This search looks for the pressure that brings the minimum direct gap of Sr2ScS3F (I4mm) to 1.83 eV. A deviation of up to 0.01 eV is accepted. All runs use revPBE in SIESTA 5.4.2. Before these calculations, all structures had been relaxed with PBE. Only the settings 0, 1.5, 3 and 4.5 GPa were available for the runs.

A first calculation at 0 GPa returns 1.88 eV. Since the first setting lies at one end of the range, a result that is too high leaves only one side open. The search moves to 3 GPa. This run gives 1.78 eV. The last two runs suggest, on a straight line, a setting of about 1.5 GPa. The closest available choice is 1.5 GPa, which gives 1.83 eV. This is close enough to the target value of 1.83 eV. The search therefore ends.